A maximum zone-centre phonon frequency without LO shift of 181.33 cm⁻¹ is wanted, within 20.00 cm⁻¹. The candidates are 14 crystals of four elements. Each is calculated in turn, with PET-MAD-S 1.6 in UPET.

The volume per atom of each candidate is known from earlier calculations. The values are listed below.

| candidate | structure | volume per atom (Å³) |
|---|---|---|
| Y2Sc2Al3N7 | R-3m | 10.9 |
| GeSnTeSe | R3m | 28.5 |
| Zn3Cd2SeS4 | I-4m2 | 22.3 |
| AlGaSbP3 | Imm2 | 23.4 |
| Mg3BiAs2P | P-6m2 | 29.5 |
| TaSiSnC | Pmm2 | 16.8 |
| Ba2Cu2CS | P-6m2 | 20.7 |
| Ti3NbAl2N2 | P3m1 | 13.4 |
| Sr2Ca2SiGe | Pmn2_1 | 30.3 |
| GeSnSb2Te5 | Cm | 33.0 |
| TaNbCN | P4/mmm | 11.0 |
| La2ScAlO6 | P4/mmm | 12.0 |
| Al3Ga2InSb6 | P31m | 30.1 |
| Al3Ga3AsP5 | P3m1 | 20.8 |

Among crystals of four elements, a larger volume per atom has mostly been found together with a lower maximum zone-centre phonon frequency without LO shift. The choice of candidates is guided by this.

1. The first candidate is Ti3NbAl2N2. Its maximum zone-centre phonon frequency without LO shift comes out as 596.54 cm⁻¹.
2. This is too high. So a crystal with a larger volume per atom is taken next: GeSnTeSe, with 28.5 Å³. It gives 177.32 cm⁻¹.

The target is met by GeSnTeSe, with 177.32 cm⁻¹. In all, two runs were made.